### Tuning the volume per atom of WSe2 (P6_3/mmc) through the biaxial strain in the (0001) plane

The goal is to find the biaxial strain in the (0001) plane at which the volume per atom of WSe2 (P6_3/mmc) comes to 21.049 Å³, give or take 0.060 Å³. The tool for this is PBE+D3(BJ), run in VASP. The calculations could be run only at 0, +1.2, +2.4 and +3.6 %.

We start at 0 %. The result is 19.868 Å³. So far the value is too low. Physics tells us that stretching a crystal usually gives it more volume. That points the search toward +2.4 %. The run there gives 20.648 Å³.

Following a straight line through the last two points leads to about +3.6 %. The nearest setting on offer is +3.6 %, and it yields 21.044 Å³. That counts as a match for 21.049 Å³. The search stops after three runs.